The aim is to find the biaxial strain in the (001) plane at which Ba2ZnSb2 (Ibam) has a minimum direct gap of 0.982 eV to within 0.004 eV. Each run is an mBJ calculation in VASP. The crystal structures had been relaxed with PBEsol before these calculations. Only -1, -0.5, 0, +0.5 and +1 % can be used as settings for the runs.

At 0 %, the first calculation yields 0.953 eV. The value is too low, but a single point gives no direction. At +0.5 % the result is 0.983 eV. This is within the tolerance, so the search ends after two runs.